For MoSiC2 (R3m), which biaxial strain in the (10-10) plane brings the strain normal to the plane to 0.9 %, give or take 0.2 %? We find out by running PBE in CP2K 2026.2. Calculations can be done at -2.4, -1.2, +1.2 and +2.4 % and at no other settings.

Starting at +1.2 %, we obtain -0.8 %. So far the result is too low. We know that a crystal that is stretched in a plane usually gets thinner across it. That points us to -2.4 %, and this run gives 2.0 %. Drawing a straight line through the last two results, we expect the target at about -1.0 %. At -1.2 %, the nearest setting we can use, the result is 0.9 %. This lands close enough to 0.9 %, and we stop.